Which biaxial strain in the (001) plane gives NbCu3Se2S2 (Cmm2) the wanted in-plane stress

The goal is the biaxial strain in the (001) plane at which NbCu3Se2S2 (Cmm2) has an in-plane stress of -0.5 GPa, to within 0.1 GPa. Runs use MACE-MPA-0 in MACE 0.3.16. Runs are restricted to -1, -0.5, +0.5 and +1 %, and no other settings can be requested.

At +1 %, the calculation gives 0.9 GPa. More stretching needs more tensile stress. With the value so far too high, the search continues at -0.5 %, which yields -0.5 GPa. The result lies within the tolerance, and the search ends after two runs.